### Tuning the mean nearest-neighbour distance of Ti3Mo5N8 (Pmm2) by strain along [001] under uniaxial stress

The strain along [001] under uniaxial stress is sought at which the mean nearest-neighbour distance of Ti3Mo5N8 (Pmm2) comes to 2.1295 Å, to within 0.0005 Å. Runs use PET-MAD-S 1.6 with UPET 0.3.1. The entries for this crystal cover -1.5, 0, +1.5 and +3 % and no other settings.

Starting at 0 %, the run gives 2.1283 Å.

So far the value is too low. It is known that stretching a crystal usually moves its atoms apart. Accordingly +3 % is tried next and yields 2.1326 Å.

A straight line through the last two runs reaches the target at about +0.8 %. The nearest available setting, +1.5 %, gives 2.1309 Å.

Settings 0 % and +1.5 % are adjacent and their results enclose the target of 2.1295 Å. Neither lies within the tolerance, so the search ends without a match. The nearest result is 2.1283 Å, from 0 %. Interpolating linearly gives about +0.7 %.